# Using share of Cu replaced by Pd to steer CuRh (WC type) toward a chosen mean nearest-neighbour distance

Target: a mean nearest-neighbour distance of 2.74 Å for CuRh (WC type), with a tolerance of 0.01 Å. The setting to vary is the share of Cu replaced by Pd, and the calculations use PBE in Quantum ESPRESSO. The settings available for the runs are 0, 33.3, 66.7 and 100 %, and no others.

At 66.7 %, the first result is 2.69 Å.

This falls short of the target. A second run at 100 % shows how the value responds, giving 2.75 Å.

The result matches the target within the tolerance, so we stop here.

For exactly 2.74 Å, interpolation between the runs suggests a setting of about 94.5 %.